### Finding a wanted minimum optical phonon frequency among crystals with the wurtzite structure

This section searches 11 crystals with the wurtzite structure for a crystal with a minimum optical phonon frequency of 464.0 cm⁻¹, allowing a deviation of 8.0 cm⁻¹. Calculations with PET-MAD-S 1.6 in UPET 0.3.1 are carried out for one candidate after another.

For each candidate, the bulk modulus has already been calculated. These values are given in the table that follows.

| candidate | bulk modulus (GPa) |
|---|---|
| HgSe | 47 |
| ZnSe | 60 |
| WN | 261 |
| BN | 364 |
| CdTe | 38 |
| BP | 168 |
| TaN | 272 |
| VN | 226 |
| GaN | 189 |
| InN | 139 |
| AlAs | 69 |

Earlier results for crystals with the wurtzite structure indicate that the bulk modulus and the minimum optical phonon frequency mostly rise together. Candidates with a higher bulk modulus are therefore expected to have a higher minimum optical phonon frequency.

For the first candidate, AlAs, the calculated minimum optical phonon frequency is 77.0 cm⁻¹.

Since the result is below the target, a crystal with a higher bulk modulus is chosen next. This is BN, whose bulk modulus is 364 GPa, and its result is 462.7 cm⁻¹.

Since this result is within the tolerance of the target value, the search among the candidates is complete.